Which pressure gives Co2Si (P6_3/mmc) a mean nearest-neighbour distance of 2.315 Å? We accept results within 0.002 Å. The calculations use tblite with GFN1-xTB. Only a fixed set of settings can be used. These are 0, 4, 8 and 16 GPa.

We start at 0 GPa. The result is 2.329 Å.

So far the result is too high. Because pressure usually brings the atoms closer together, the next setting is 4 GPa. It gives 2.315 Å.

The value matches 2.315 Å within the tolerance, and no further run is needed.